## Search over biaxial strain in the (0001) plane for a target density in MgZn3O4 (P3m1)

At what biaxial strain in the (0001) plane does the density of MgZn3O4 (P3m1) come to 5.004 g/cm³, within 0.006 g/cm³? To answer this, we carried out PBEsol+D3 calculations with SIESTA. Runs could be performed only at -1.6, -0.8, 0, +0.8 and +1.6 %.

At 0 %, the first calculation yields 5.051 g/cm³. Our value is too high. We know that stretching a crystal usually lowers its density, so the next setting to try is +1.6 %, and it yields 5.001 g/cm³.

With this, the target of 5.004 g/cm³ is met within the tolerance, and the search is finished after two runs. An interpolation between the runs places the exact target of 5.004 g/cm³ at about +1.504 %.